Question: at what share of Ti replaced by Hf does the mean nearest-neighbour distance of TiNiSi (half-Heusler) reach 2.440 Å, within 0.004 Å? I answered this with PBEsol calculations in VASP. The setting can only take the values 0, 25, 50, 75 and 100 %.

At 50 % the result is 2.424 Å.

Below the target, and one run cannot tell which way to move. At 25 %: 2.397 Å.

Fitting a line through the last two results puts the target near 65 %. I ran the nearest setting, 75 %: 2.438 Å.

The target was 2.440 Å, and this result is within the tolerance, which ends the search.